Which of 14 crystals of space group C2/c has a minimum direct gap of 2.93 eV, within 0.10 eV? The minimum direct gap is calculated for one candidate at a time, with PBEsol in VASP 6.6.1. Earlier calculations report the mean nearest-neighbour distance for all candidates. The values are collected in the following table.

| candidate | mean nearest-neighbour distance (Å) |
|---|---|
| Li2TiO3 | 1.981 |
| TiO2 | 1.808 |
| HfMo2O8 | 1.828 |
| Li2ZrO3 | 2.077 |
| In2O3 | 2.087 |
| VPO5 | 1.611 |
| Li2HfO3 | 2.059 |
| ThTi2O6 | 1.954 |
| K2Sb4S7 | 2.571 |
| Li5HfP3 | 2.512 |
| CsLuC2O6 | 1.547 |
| LaNbS4 | 2.454 |
| ZnP2O6 | 1.577 |
| Ca2TeO5 | 2.030 |

For crystals of space group C2/c, earlier results link the mean nearest-neighbour distance and the minimum direct gap. A larger mean nearest-neighbour distance mostly means a smaller minimum direct gap. The choice of candidates follows this rule.

For In2O3, the first candidate, the calculated minimum direct gap is 1.27 eV. The result is below the target. The next choice is TiO2, with a smaller mean nearest-neighbour distance of 1.808 Å. It gives 3.55 eV. A straight line through the last two points suggests a mean nearest-neighbour distance of about 1.884 Å. The candidate left that comes nearest is HfMo2O8, with 1.828 Å. It gives 2.95 eV. This is the crystal we were looking for. No more candidates are needed.